Target: volume per atom of 30.6 Å³, tolerance 0.9 Å³, among 11 crystals that contain sodium. Volume per atom is computed per candidate, using r2SCAN in GPAW 26.7.0.

The table lists the known mean atomic mass of each candidate.

| candidate | mean atomic mass (u) |
|---|---|
| NaHgBr3 (cubic perovskite) | 92.7 |
| Na3AsS4 (P-43m) | 34.0 |
| Na3LiCl4 (Pm-3m) | 27.2 |
| NaLiC2 (Imm2) | 13.5 |
| Na3InF6 (Fm-3m) | 29.8 |
| Na3NbS4 (I-43m) | 36.3 |
| NaO (CsCl type) | 19.5 |
| NaScO2 (R-3m) | 25.0 |
| Na2CdSnSe3S (Cm) | 68.3 |
| NaPb (R-3m) | 115.1 |
| KNaPdH4 (I-4m2) | 24.6 |

Earlier results for crystals that contain sodium show that a higher mean atomic mass mostly comes with a larger volume per atom. This guides the choice of candidate. First candidate: Na3NbS4. Volume per atom: 22.8 Å³. Result too low. Next candidate NaHgBr3, mean atomic mass 92.7 u, higher than before. Result 34.2 Å³. Linear estimate: mean atomic mass near 74.9 u. Na2CdSnSe3S, at 68.3 u, is nearest among those left and gives 29.5 Å³. After three runs, the search stops here. The trend in the results and the search rule place the wanted mean atomic mass between 68.3 u and 92.7 u, and no untried crystal has a value there. The nearest was Na2CdSnSe3S's, at 29.5 Å³.